## Selecting from sheets that contain niobium by density of states near the Fermi level

The aim is to find, among 10 sheets that contain niobium, one with a density of states near the Fermi level of 0.64 states/eV per atom (tolerance 0.02 states/eV per atom). Each candidate is calculated in turn with rVV10 in the unnamed plane-wave code.

Each candidate's mean nearest-neighbour distance, from earlier calculations:

| candidate | form | mean nearest-neighbour distance (Å) |
|---|---|---|
| Nb2W2MoS10 | 2 layers | 2.4451 |
| NbS2 | turned 180°, S over Nb | 2.5047 |
| Nb2PdSe2S4 | single layer | 2.4640 |
| NbWTe4 | single layer | 2.7828 |
| TiNbSe | single layer | 2.6989 |
| TaNbPdSe6 | 2 layers | 2.5710 |
| NbMoS4 | 2 layers | 2.4531 |
| HfTaNb2S8 | single layer | 2.4982 |
| Nb3ReSe8 | 2 layers | 2.5973 |
| NbW2S6 | single layer | 2.4445 |

Earlier results for sheets that contain niobium show that those with a larger mean nearest-neighbour distance mostly have a higher density of states near the Fermi level, which guides the choice.

Starting with TaNbPdSe6, the density of states near the Fermi level comes out as 0.16 states/eV per atom. Since the value is too low, we pick NbWTe4 with its larger mean nearest-neighbour distance (2.7828 Å) and obtain 0.67 states/eV per atom. Above the target, hence TiNbSe next, whose mean nearest-neighbour distance of 2.6989 Å is smaller. Result: 0.65 states/eV per atom. The result is within tolerance, so this is the crystal sought, and the search ends after three runs.